# Which biaxial strain in the (11-20) plane gives Pb2SeS (R-3m) the wanted volume per atom

I looked for the biaxial strain in the (11-20) plane that gives Pb2SeS (R-3m) a volume per atom of 29.270 Å³, allowing 0.050 Å³ either way. The calculations use PBE in VASP 6.6.1. The available runs cover 0, +1, +2 and +3 % and nothing in between.

My first calculation is at 0 %. It gives 28.537 Å³. At this point the value was too low, and it is known that stretching a crystal usually gives it more volume. Following that, I tried +2 %, which gave 29.263 Å³. This result meets the target within the tolerance, and two runs were enough.